At which strain along [1-100] under uniaxial stress does the volume per atom of LiTaS2 (P6_3/mmc) reach 15.30 Å³, within 0.01 Å³? Calculations with PBEsol in GPAW 26.7.0 answer this. Only the values -1.5, -1, -0.5 and 0 % can be sampled in the calculations.

At 0 %, the first run gives 15.38 Å³.

The last value was too high. It is known that stretching a crystal usually gives it more volume. This points to −1 % as the next setting. The run gave 15.30 Å³.

With 15.30 Å³ at −1 %, the target of 15.30 Å³ is met. In total, two runs were made.